Question: at which biaxial strain in its plane does the minimum direct gap of PtSeS (single layer) reach 1.628 eV, within 0.006 eV? Calculations with rev-vdW-DF2 in CP2K answer it. Runs are possible only at -0.8, 0, +0.8 and +1.6 %.

The first try uses 0 % and yields 1.613 eV.

The result falls short of the target. With one run the direction is unknown, so the next run uses -0.8 %, which gives 1.644 eV.

No setting reaches 1.628 eV within the tolerance. -0.8 % and 0 % are neighbours, and their results bracket the target, but neither lies within the tolerance. The closest is 0 %, with 1.613 eV. A straight line between the two results reaches 1.628 eV at about -0.39 %.